# Finding the pressure at which SrTiAl2O6 (R32) reaches a target volume per atom

At which pressure the volume per atom of SrTiAl2O6 (R32) comes to 9.711 Å³, within 0.020 Å³, is settled here by calculations with PBEsol in Quantum ESPRESSO. Only the settings 0, 2.5, 5 and 7.5 GPa were available for the runs.

First, 0 GPa is tried, giving 9.974 Å³. It is known that pressure lowers the volume per atom. With the present value too high, the next run therefore uses 2.5 GPa, which yields 9.832 Å³. Drawing a straight line through the last two results puts the target at about 4.6 GPa, so the next run is at 5 GPa, the nearest setting available. It gives 9.698 Å³. Since this result is close enough to the target of 9.711 Å³, the search ends.